This section follows a search for the pressure that brings the volume per atom of Ta2HgMo (Heusler) to 17.375 Å³, with a tolerance of 0.050 Å³, based on PBE runs in CP2K. Runs are available at 0, 4, 8 and 12 GPa and at no other settings, which means the setting in question can only be one of these.

A first calculation at 0 GPa yields 18.078 Å³.

It is known that pressure lowers the volume per atom. With the current value too high, this pointed the search toward 4 GPa, and the run there gave 17.721 Å³.

From a straight line through the last two runs, the target should be reached at about 7.9 GPa. The next run is therefore made at 8 GPa, the nearest setting available, and gives 17.398 Å³.

That is close enough to 17.375 Å³ to fall within the tolerance, and no further runs were needed.

For reference, the runs discussed so far are listed below in chronological order.

| pressure (GPa) | volume per atom (Å³) |
|---|---|
| 0 | 18.078 |
| 4 | 17.721 |
| 8 | 17.398 |